The task in this exercise is to find the strain along [001] under uniaxial stress that brings the volume per atom of CdPd5As (P4/mmm) to 16.594 Å³, to within 0.006 Å³, using PBE as implemented in SIESTA. Calculations are available only at the following settings: -2.25, -1.5, -0.75 and 0 %.

Starting at 0 %, the calculation yields 16.663 Å³. So far the result is too high. We know that stretching a crystal usually gives it more volume. Following that, the next run uses −0.75 % and yields 16.637 Å³.

A straight line through the last two runs reaches the target at about −1.99 %. The nearest available setting is −2.25 %, which gives 16.575 Å³. Fitting a straight line to the last two results puts the target at roughly −1.79 %. Running at −1.5 %, the nearest setting, gives 16.606 Å³. Since −2.25 % and −1.5 % are neighbours and their results straddle 16.594 Å³ without either falling within the tolerance, no available setting fits. The best we can do is −1.5 %, at 16.606 Å³. Drawing a straight line between the two results, the target is reached at about −1.79 %.